Using PBEsol in VASP, we will search for the biaxial strain in the (0001) plane at which the volume per atom of Hf3WMo2C3N3 (P31m) comes to 10.610 Å³, allowing a deviation of 0.040 Å³. You cannot pick any value you like here. Runs are possible at -2, -1, 0, +1 and +2 %, and at no other settings.

The first calculation, at 0 %, gives 10.955 Å³. So far the value is too high. Since stretching a crystal usually gives it more volume, the next setting should lie on the side this points to, so we try -1 %. It gives 10.771 Å³. A straight line through the last two runs reaches the target at about -1.9 %. The nearest available setting is -2 %, which gives 10.590 Å³. This result is close enough to the target of 10.610 Å³, and the search stops here after three runs.